At which biaxial strain in the (0001) plane does the volume per atom of Sc2AlInO6 (R3) reach 11.46 Å³, within 0.02 Å³? I answer this with SevenNet-0 calculations in SevenNet. I can only run the calculations at -2, -1, 0, +1 and +2 %, so the answer must be picked from these settings.

At -2 %, the first result is 11.12 Å³. With the value too low, I look at what we know: stretching a crystal usually gives it more volume. This points me to 0 %, and that run gives 11.35 Å³.

According to a linear estimate from the last two runs, about +1.0 % should hit the target. The nearest available choice is +1 %. It yields 11.47 Å³. This is within the tolerance of the target, so I stop here after three runs.